Among 12 crystals of space group P6/mmm, a crystal is sought whose density lies within 0.3 g/cm³ of 9.2 g/cm³. The density is obtained candidate by candidate from LDA calculations in VASP 6.6.1.

Each candidate's mean atomic mass, known beforehand, is given in the following table.

| candidate | mean atomic mass (u) |
|---|---|
| YRh5 | 101 |
| B2AsN | 28 |
| ZrH2 | 31 |
| YSi2 | 48 |
| Mg | 24 |
| CaGa2 | 60 |
| BaAl9Fe2 | 41 |
| CoSn | 89 |
| YbB2 | 65 |
| Cu | 64 |
| W | 184 |
| Pt2SeS | 125 |

The choice among the candidates draws on earlier results for crystals of space group P6/mmm, in which those with a higher mean atomic mass mostly also have a higher density.

1. The first candidate is B2AsN, whose density comes out as 4.0 g/cm³.
2. The result lies below the target. Accordingly, CoSn was selected, whose mean atomic mass of 89 u is higher. Its calculation yielded 9.3 g/cm³.

This crystal meets the requirement, and the search is accordingly closed.